Using SevenNet-0 in SevenNet, I searched for the share of Mo replaced by W at which the calculated density of Mo2SiC (P-6m2) equals 9.7 g/cm³ to within 0.2 g/cm³. Calculations can be carried out only at the following settings: 0, 33.3, 50, 83.3 and 100 %.

The first run, at 83.3 %, gave 12.3 g/cm³. With the result above the target and no direction yet known, I tried 50 % next, which gave 10.3 g/cm³.

A linear estimate from the last two runs places the target near 40 %. I therefore ran at 33.3 %, the closest setting available, and obtained 9.3 g/cm³. No available setting reached the target. The neighbouring settings 33.3 % and 50 % gave results on either side of 9.7 g/cm³, but neither fell within the tolerance. The closer of the two was 33.3 %, with 9.3 g/cm³, and a linear interpolation between them places the target at about 40 %.

The complete sequence of runs described above is listed in the following table.

```
share replaced (%)  density (g/cm³)
83.3                           12.3
50                             10.3
33.3                            9.3
```